This entry follows a search through 12 phosphorus-doped crystals for a substitution energy of 5.106 eV, within 0.200 eV. Each candidate is calculated in turn with r2SCAN+rVV10, using the unnamed code.

Earlier calculations have already provided the change in volume per atom for all candidates. They are:

| candidate | crystal structure | defect | change in volume (%) |
|---|---|---|---|
| W4SeS7 | P3m1 | P-doped, cell of 48 atoms | -0.6 |
| Bi4Te3 | R-3m | P-doped, cell of 28 atoms | -2.0 |
| WMo3Te4S4 | P3m1 | P-doped, cell of 48 atoms | -0.4 |
| ZnTe | zinc blende | P-doped, cell of 32 atoms | 1.3 |
| GeS | Pnma | P-doped, cell of 32 atoms | -1.1 |
| MoO3 | P2_1/m | P-doped, cell of 32 atoms | 7.7 |
| TiFe4Si3 | P4/mmm | P-doped, cell of 32 atoms | -0.2 |
| SnO | P4/nmm | P-doped, cell of 32 atoms | 2.6 |
| W2N3 | P6_3/mmc | P-doped, cell of 40 atoms | 1.2 |
| GeNi2O4 | spinel | P-doped, cell of 56 atoms | 2.2 |
| MgGeAs2 | I-42d | P-doped, cell of 32 atoms | -0.1 |
| CdSiN2 | Pna2_1 | P-doped, cell of 32 atoms | 4.2 |

Earlier results for phosphorus-doped crystals show that those with a larger change in volume per atom mostly have a higher substitution energy. This helps decide which candidate to try next.

First up is P-doped W2N3. Its substitution energy comes out at -0.086 eV. The result is below the target, so the next candidate should have a larger change in volume per atom. P-doped CdSiN2, with 4.2 %, comes out at 2.386 eV. A linear estimate from the last two results points to a change in volume per atom of about 7.5 %. The closest remaining candidate is P-doped MoO3, at 7.7 %, and it gives 4.978 eV. That matches the target of 5.106 eV, so the search ends here.